Locating the biaxial strain in the (100) plane at which Mg3ZnO4 (Pmmm) reached the desired static permittivity

The question was at which biaxial strain in the (100) plane the static permittivity of Mg3ZnO4 (Pmmm) would reach 12.11, within 0.10. Calculations with PBEsol in VASP 6.6.1 were used to answer it. Calculations could be performed at -1, 0, +1 and +2 %, and at these settings alone.

The search began at 0 %, where the value came out at 12.72.

The value was too high. Since one run alone did not indicate the direction, a second one followed at -1 %, giving 12.12.

This lay within the tolerance of the target, and the search ended there after two runs.